The target is a minimum direct gap of 5.010 eV for YAl3O6 (R3), within 0.020 eV, and the variable to adjust is the strain along [0001] under uniaxial stress. Each run was a calculation with TPSS in VASP 6.6.1. The crystal structures had already been relaxed with LDA before these calculations were done. Only a fixed set of settings was available for the calculations, namely -3.6, -2.4, -1.2 and 0 %, so the answer has to be one of these.

I started at 0 %, which gives 5.377 eV. The first run used the setting at one end of the available range, and the value it gave was too high. This meant that only the settings on one side of it were left to try, so the next run used -1.2 %, which gave 5.266 eV. The last two runs, joined by a straight line, point to about -4.0 %. At -3.6 %, the closest setting to that, the value is 5.019 eV. The result is within the tolerance of the target, so the search finished after three runs.